At which biaxial strain in the (0001) plane does the minimum optical phonon frequency of SiC (wurtzite) reach 258.2 cm⁻¹, within 0.8 cm⁻¹? Calculations with Vashishta in LAMMPS 22 Jul 2025 answer this. Calculations are available only at the following settings: -1.5, -0.75, 0, +0.75 and +1.5 %.

Starting at +0.75 %, we find 265.4 cm⁻¹. This is too high, and a single run does not tell us in which direction to move, so a second run is made at -0.75 %. It gives 259.9 cm⁻¹. By a linear estimate from the two latest runs the target lies at about -1.21 %, so the next run is made at -1.5 %, the nearest setting available. It gives 256.1 cm⁻¹. The available settings do not allow the target of 258.2 cm⁻¹ to be met within the tolerance. The two neighbouring settings -1.5 % and -0.75 % bracket it, and -0.75 % comes nearer, with 259.9 cm⁻¹. A straight line between their results meets the target at about -1.09 %.